At which strain along [001] under uniaxial stress does the density of Ag3W4 (Fmm2) reach 15.016 g/cm³, within 0.009 g/cm³? This question is answered by calculations with SevenNet-l3i5 in SevenNet 0.13.0. Calculations can be carried out only at the following settings: -4.5, -3, -1.5 and 0 %.

At 0 %, the calculation yields 14.947 g/cm³.
The value obtained so far is too low. Since stretching a crystal usually lowers its density, the next run uses −3 %, which gives 15.073 g/cm³.
The last two runs suggest, by a linear estimate, a setting of about −1.6 %. The closest one available is −1.5 %, and it yields 15.014 g/cm³.
With this value the target of 15.016 g/cm³ is met within the tolerance, and the search is finished.